**Which of the crystals of space group P3m1 has the maximum zone-centre phonon frequency without LO shift we want**

Take 9 crystals of space group P3m1. We're looking for a maximum zone-centre phonon frequency without LO shift of 322.84 cm⁻¹, to within 10.00 cm⁻¹. We compute one candidate at a time, with PBEsol in GPAW 26.7.0.

We already know the mean nearest-neighbour distance of each candidate from earlier calculations. Here they are.

```json
[
  {"candidate": "Cd2TeSe", "mean nearest-neighbour distance (Å)": 2.675},
  {"candidate": "ZnCuS2", "mean nearest-neighbour distance (Å)": 2.265},
  {"candidate": "Hg2TeSe", "mean nearest-neighbour distance (Å)": 2.704},
  {"candidate": "TaVC", "mean nearest-neighbour distance (Å)": 2.082},
  {"candidate": "ZnCdO2", "mean nearest-neighbour distance (Å)": 2.013},
  {"candidate": "Cd2PI", "mean nearest-neighbour distance (Å)": 2.588},
  {"candidate": "InCuSe2", "mean nearest-neighbour distance (Å)": 2.451},
  {"candidate": "CaZnHgS3", "mean nearest-neighbour distance (Å)": 2.456},
  {"candidate": "CaPb2SbP", "mean nearest-neighbour distance (Å)": 2.887}
]
```

We look at earlier results for crystals of space group P3m1. Those with a larger mean nearest-neighbour distance mostly show a lower maximum zone-centre phonon frequency without LO shift. So we choose with that in mind.

For Hg2TeSe, the maximum zone-centre phonon frequency without LO shift is 161.24 cm⁻¹. That's our starting point.

Below target. Next is InCuSe2, whose mean nearest-neighbour distance is smaller, at 2.451 Å. We get 224.58 cm⁻¹.

From the last two points, a straight line gives a mean nearest-neighbour distance of roughly 2.059 Å. TaVC is closest among the rest, at 2.082 Å. We get 673.50 cm⁻¹.

That's above the target. We go for a larger mean nearest-neighbour distance: ZnCuS2, with 2.265 Å. Result: 328.09 cm⁻¹.

So this is the crystal we were looking for.